The aim is to determine the biaxial strain in the (0001) plane for which Na3Sb (P6_3/mmc) attains a volume per atom of 28.906 Å³, within a tolerance of 0.080 Å³. The calculations are carried out in SIESTA 5.4.2 with WC. Calculations are available only at the following settings: -1.5, -0.75, 0, +0.75 and +1.5 %.

Starting at 0 %, the value obtained is 29.341 Å³.

So far the result is too high. It is known that stretching a crystal usually gives it more volume. The search therefore moves to −0.75 %, which yields 28.940 Å³. The result is within the tolerance, so no further run is needed. In total, two runs were made.